Here the task is to tune the thickness of a film with (001) faces until the minimum direct gap of SiO2 (P4_12_12) is 5.369 eV, within 0.020 eV. The runs are done with HSE06@PBE in GPAW. For the geometry, we used structures that had already been relaxed with PBE. Keep in mind that runs exist for 5.3, 7.1, 8.8 and 10.6 Å only.

Our first run is at 10.6 Å. The result is 5.499 eV. With 8.8 Å, the next run gives 5.439 eV. This is the only direction left, because the first run used the last setting at one end of the range and its value was too high.

We are closer now, but still short of the target. Going further to 7.1 Å gives 5.373 eV. The result is within the tolerance, and the search is finished after three runs.

All runs so far are summarised below, listed in the order in which they were made.

| thickness (Å) | minimum direct gap (eV) |
|---|---|
| 10.6 | 5.499 |
| 8.8 | 5.439 |
| 7.1 | 5.373 |